# Which biaxial strain in the (001) plane gives AgNbO3 (P4/mbm) the band gap we want

Take AgNbO3 (P4/mbm). Which biaxial strain in the (001) plane gives it a band gap of 0.749 eV, to within 0.009 eV? We'll find out by running PBEsol in Quantum ESPRESSO 7.5. Runs are possible at -2, -1, 0, +1 and +2 %. That's the full list.

At -1 %, the result is 0.784 eV. That's our starting point. That's too high. One run doesn't tell us which way to go. So we try 0 % next. It gives 0.830 eV. Put a straight line through those two points. The target sits at roughly -1.8 %. We run -2 %, the nearest setting, and get 0.748 eV. That is inside the tolerance. We end the search after three runs.